Finding the pressure that gives Ge (P6_3/mmc) a chosen lattice parameter a

Target: a lattice parameter a of 3.953 Å for Ge (P6_3/mmc), within 0.004 Å. The setting to vary is the pressure. All runs use r2SCAN in VASP. Settings are fixed in advance. They are 0, 1.5, 3 and 4.5 GPa, and runs are possible at these only.

At 0 GPa, the first calculation gives 3.999 Å.

So far the result is too high. Since pressure usually shortens the lattice parameters, the search moves to 1.5 GPa. That run gives 3.974 Å.

The last two runs define a straight line. It meets the target near 2.8 GPa. The run is made at 3 GPa, the nearest setting, and gives 3.950 Å.

The target is met. The search ends here, after three runs.